**Worked exercise: setting the volume per atom of MoSn3S8 (R-3m) through the biaxial strain in the (0001) plane**

We wanted to find the biaxial strain in the (0001) plane at which the volume per atom of MoSn3S8 (R-3m) came to 24.8 Å³, within 0.1 Å³, and answered this with PBE calculations in VASP. Only -1, 0, +1 and +2 % were open to calculation, so the answer had to be chosen from among these values.

The first run, at 0 %, gave 24.0 Å³. Given a value that was too low, and given that stretching a crystal usually gives it more volume, the search moved to +2 %. The calculation returned 24.8 Å³. With the result inside the tolerance around the target of 24.8 Å³, the search finished after two runs.